**Selecting one of the crystals that contain tungsten by its mean nearest-neighbour distance**

Calculations with MACE-MPA-0 in MACE 0.3.16 search 16 crystals that contain tungsten for a mean nearest-neighbour distance of 2.12 Å, within 0.03 Å. One candidate is calculated at a time.

The table lists the candidates with their known mean atomic mass.

```
candidate	structure	mean atomic mass (u)
MnW2B2	P4/mbm	88.85
VW	Cmmm	117.39
RuW	WC type	142.45
CoW6Mo	P-6m2	157.24
NbWMo6	Pmmm	106.56
WMo	Cmmm	139.90
TaCrWN3	P3m1	76.47
W5Mo3	P4/mmm	150.88
Re2WMoO12	P4mm	52.76
Nb4WSi	P4/mcc	97.26
CrW	Cmmm	117.92
W2MoS6O3	Cmmm	58.67
TiWGe4	P4/mmm	87.04
ZrWBi2O8	C2	68.42
PtWSe2S2	Imm2	100.16
WMo2Si6	Immm	60.47
```

For crystals that contain tungsten, earlier results link a higher mean atomic mass with a larger mean nearest-neighbour distance in most cases. The choice of the next candidate followed this rule.

The first candidate is Nb4WSi. Its mean nearest-neighbour distance is 2.64 Å. This is too high. A crystal with a lower mean atomic mass is next. This is Re2WMoO12, with a mean atomic mass of 52.76 u. It gives 1.86 Å. The last two results define a straight line. It reaches the target near a mean atomic mass of 67.59 u. ZrWBi2O8, with 68.42 u, is closest. It yields 2.03 Å. A straight line through the last two results puts the target at a mean atomic mass of about 76.71 u. Of the remaining candidates, TaCrWN3 comes nearest, with 76.47 u. It gives 2.12 Å. The search ends with TaCrWN3. Its value of 2.12 Å meets the target.